Calculations with PBE in ABINIT are used to find the biaxial strain in the (001) plane at which ZnS (zinc blende) has a mean nearest-neighbour distance of 2.369 Å. A deviation of up to 0.001 Å is accepted. A run can be set up at -1, 0, +1 and +2 %, but not at any other setting.

At 0 %, the first value is 2.357 Å. So far the result is too low. It is known that stretching a crystal usually moves its atoms apart. This points to +2 % as the next setting, which gives 2.370 Å. That lies within the tolerance around the target of 2.369 Å. The search stops here.